For Ta2Nb4CN2 (C2), the question is which strain along [001] under uniaxial stress gives a volume per atom of 13.851 Å³, within 0.004 Å³. Calculations with PET-OMat-S, run in UPET 0.3.1, are used to answer it. For this question, results exist at -1, -0.5, 0, +0.5 and +1 % only.

The first run, at 0 %, gives 13.812 Å³. The value so far is too low. Since stretching a crystal usually gives it more volume, the next setting to try is +0.5 %, which gives 13.832 Å³. Drawing a straight line through the last two points gives about +0.97 % for the target. The nearest setting we can use is +1 %. It gives 13.853 Å³. This is within the tolerance, so the search ends here.